# Screening films with (10-10) faces for a target ionisation energy

This search looks among 8 films with (10-10) faces for one whose ionisation energy is 5.26 eV within 0.06 eV, calculating candidates one by one with RPBE in SIESTA. Before these calculations, the structures had been relaxed with PBEsol.

The candidates and their band gaps, known from earlier calculations, are listed below.

<table>
<tr><th>candidate</th><th>crystal structure</th><th>film</th><th>band gap (eV)</th></tr>
<tr><td>SiC(10-10)</td><td>P6_3mc</td><td>10.7 Å, H-capped</td><td>2.649</td></tr>
<tr><td>BN(10-10)</td><td>wurtzite</td><td>13.2 Å</td><td>3.916</td></tr>
<tr><td>Sr4Se3S(10-10)</td><td>R-3m</td><td>6.3 Å</td><td>1.385</td></tr>
<tr><td>K2GeF6(10-10)</td><td>P-3m1</td><td>19.5 Å</td><td>6.163</td></tr>
<tr><td>MgS(10-10)</td><td>P6_3mc</td><td>10.4 Å</td><td>2.664</td></tr>
<tr><td>Ga3As2P(10-10)</td><td>P6_3mc</td><td>3.4 Å</td><td>2.010</td></tr>
<tr><td>AlGa3In2As6(10-10)</td><td>P31m</td><td>6.1 Å</td><td>0.888</td></tr>
<tr><td>Ge(10-10)</td><td>R-3</td><td>3.6 Å, H-capped</td><td>2.496</td></tr>
</table>

The choice of candidates was guided by earlier results for films with (10-10) faces, in which a larger band gap mostly came with a higher ionisation energy. The search starts with Ga3As2P(10-10), for which the ionisation energy is 5.06 eV. The result is below the target, so Ge(10-10), with a larger band gap of 2.496 eV, is calculated next and gives 5.28 eV. Its value matches the target of 5.26 eV within the tolerance, so this crystal is the one the search was looking for.